Selecting among crystals of space group I-4m2 by their mean nearest-neighbour distance

The question addressed here is which of 10 crystals of space group I-4m2 reaches a mean nearest-neighbour distance of 1.99 Å, allowing a deviation of 0.02 Å. Candidates were calculated singly with PBEsol in VASP 6.6.1.

The mean atomic mass is available for all candidates and is tabulated here.

| candidate | mean atomic mass (u) |
|---|---|
| In3As2P | 88 |
| Ga2InB2As5 | 65 |
| TaAl2Co | 73 |
| Ti2V2CN | 37 |
| Zn2BiSbN4 | 65 |
| AlB2Sb2P | 54 |
| AlGa2As2N | 55 |
| HfVNiSi2 | 69 |
| FePtB2 | 68 |
| Ga4InAs5 | 77 |

Among crystals of space group I-4m2, a higher mean atomic mass has in earlier results mostly gone together with a larger mean nearest-neighbour distance, and the search makes use of this.

The search begins with AlGa2As2N, which gives 2.25 Å.

To lower the result, a candidate with a lower mean atomic mass is needed. Ti2V2CN, at 37 u, gives 1.98 Å.

Since the value is within the tolerance, this crystal is identified as the one sought, and no further candidates need to be examined.